### TiSiC2 (P3m1): finding the right biaxial strain in the (0001) plane for a target volume per atom

Looking for the biaxial strain in the (0001) plane that puts the volume per atom of TiSiC2 (P3m1) at 12.12 Å³ to within 0.03 Å³, using PET-OMat-S calculations in UPET. The available settings are limited to -1.5, 0, +1.5 and +3 %, and the answer must be sought among these.

At 0 % the first run comes out at 11.88 Å³. The value so far is too low. Since stretching a crystal usually gives it more volume, the next run uses +3 %, which gives 12.34 Å³. Drawing a straight line through the last two points puts the target near +1.6 %. So next is +1.5 %: 12.12 Å³. That matches 12.12 Å³ within the tolerance. Search finished.